### Setting the minimum direct gap of K3InCl6 (Fm-3m) through the pressure

Using HSE06@PBE in GPAW, I looked for the pressure that brings the minimum direct gap of K3InCl6 (Fm-3m) to 5.54 eV, to within 0.03 eV. The relaxation of the structures was done separately, with r2SCAN, before these calculations. Keep in mind that we can run it at 0, 1.5, 3 and 4.5 GPa, and at no other setting.

The first run, at 0 GPa, gave 5.11 eV. The first run was at one end of the available settings, and its result came out too low. That leaves only the settings on one side, so the next run used 1.5 GPa, which gives 5.34 eV. Drawing a straight line through the last two results puts the target at roughly 2.8 GPa. The closest setting I could use was 3 GPa, and it gave 5.55 eV. That meets the target within the tolerance, so there was no need to go further. In all, the search used three runs.

I have collected all of these runs in the table below, kept in the order in which they were made.

```
pressure (GPa),minimum direct gap (eV)
0,5.11
1.5,5.34
3,5.55
```